Our aim is a crystal with a Young's modulus of 47.0 GPa, within 4.0 GPa, among 12 crystals that contain lanthanum. We calculate candidates one after the other with PET-OMat-S in UPET. Earlier calculations give the volume per atom for each candidate, as the table lists.

| candidate | volume per atom (Å³) |
|---|---|
| La2AuPt3SiSn3 (P1) | 22.81 |
| LaCu3Pt2 (P6/mmm) | 17.16 |
| LaMn4Zn8 (I4/mmm) | 15.01 |
| LaYB8C4 (I4/mmm) | 9.26 |
| LaAlInAu3 (P2/m) | 21.53 |
| La2Pt2SiGe (Pmm2) | 22.90 |
| LaAl3Ni (I4mm) | 19.33 |
| LaZnAg (P-6m2) | 23.90 |
| LaMo2B2 (I4/mmm) | 15.99 |
| LaSc2FeO6 (R3) | 12.70 |
| La4Mn3FeSi4 (I-42m) | 20.77 |
| LiLaAg (P-6m2) | 24.83 |

For crystals that contain lanthanum, earlier results show that the Young's modulus mostly falls as the volume per atom rises, with a larger volume per atom giving a lower Young's modulus. This steers the search.

Our first calculation, for LaMn4Zn8, yields a Young's modulus of 82.4 GPa.

Too high. We therefore turn to LaCu3Pt2, whose volume per atom is larger at 17.16 Å³, and obtain 125.3 GPa.

Against the rule of thumb, LaCu3Pt2 takes us further from the target. The volume per atom is clearly not all that counts, and we go on. We are above the target and move to a larger volume per atom: LaZnAg, at 23.90 Å³, yields 45.4 GPa.

With this result the crystal matches 47.0 GPa, and the search stops after three runs.